The band gap of LuPO4 (I4_1/amd) as a function of pressure

For LuPO4 (I4_1/amd), the pressure is sought at which the band gap comes to 6.093 eV, with a tolerance of 0.030 eV. Each run uses PBEsol as implemented in VASP 6.6.1. The available runs are restricted to the settings 0, 3, 6 and 12 GPa.

The initial run is made at 0 GPa and gives 5.931 eV. Because the initial run was made at the extreme setting and its value was too low, the search could continue in one direction only. At 3 GPa the value is 6.078 eV. This lies within the tolerance, and the search is complete after two runs.